# Adjustment of pressure to reach the required lattice parameter a of Al2Cu (antifluorite)

Calculations with PBE+D3 in VASP were run to find the pressure that brought the lattice parameter a of Al2Cu (antifluorite) to 5.455 Å within 0.010 Å. Runs were possible only at 0, 5, 10 and 20 GPa.

The first run, at 0 GPa, gave 5.718 Å. It was known that pressure usually shortens the lattice parameters. As the current value was too high, the search moved to 5 GPa, which gave 5.635 Å. A straight line through the last two runs reached the target at about 15.8 GPa. The nearest available setting was 20 GPa, which gave 5.454 Å. That value lay within the tolerance, and the search was closed.